Using biaxial strain in the (001) plane to adjust the density of Ca2ZrSnS6 (P2_1/c)

Our task is to find the biaxial strain in the (001) plane that brings the density of Ca2ZrSnS6 (P2_1/c) to 3.74 g/cm³, within 0.01 g/cm³. Each trial is a calculation with PBEsol, run in VASP. The choice is restricted. Runs are possible at -0.8, 0, +0.8 and +1.6 %, and not at values in between.

We start at 0 %. The result is 3.70 g/cm³.

Here the result is too low. Since stretching a crystal usually lowers its density, we can tell where to look rather than guess. The next run uses -0.8 %, and it yields 3.74 g/cm³.

This meets the target of 3.74 g/cm³ within the tolerance. The search took two runs.